The task: find the biaxial strain in the (0001) plane at which Si6GeC (R3) has a volume per atom of 15.993 Å³, to within 0.020 Å³. We compute with PET-OMat-S in UPET. Only -3, -2, -1 and 0 % are available as settings for the runs.

A first run at 0 % returns 16.199 Å³. The current result is too high. We use the fact that stretching a crystal usually gives it more volume and choose -1 % as the next setting. This run gives 15.997 Å³. We accept this result, since it falls within the tolerance around the target 15.993 Å³. The search ends after two runs.